## Which of the crystals that contain titanium has the wanted bulk modulus

Among 12 crystals that contain titanium, we want one with a bulk modulus of 318 GPa, give or take 6 GPa. The calculations use SevenNet-l3i5 in SevenNet 0.13.0 and treat one candidate per run. We start from the volume per atom of the candidates, taken from earlier calculations and collected in the table below.

```
candidate     structure  volume per atom (Å³)
Mg2TiGeO6            R3                  10.3
Ba2ZrTiO6         Fm-3m                  14.2
Zr2TiVC4           Pmmm                  11.5
ZrTi2NbO8          C222                  13.1
Ti2CuPt          P4/mmm                  15.2
TiNbVN3            Imm2                   9.8
TiPd3        Cu3Au type                  15.2
Ti2Co2NiSi4        P3m1                  14.1
Ti2Ta3NbC6           Pm                  10.9
Ba2TiSnO6         Fm-3m                  13.9
Ti3V3Si2C4         P3m1                  11.3
TiAlPtW            P4mm                  15.4
```

The search is guided by a trend seen in earlier results for crystals that contain titanium. Those with a larger volume per atom mostly have a lower bulk modulus.

The first candidate is Ba2TiSnO6, and its bulk modulus comes out as 150 GPa. The result is below the target. We move to a crystal with a smaller volume per atom, TiNbVN3 at 9.8 Å³, and obtain 319 GPa. This crystal therefore meets the target of 318 GPa, and the search is complete after two runs.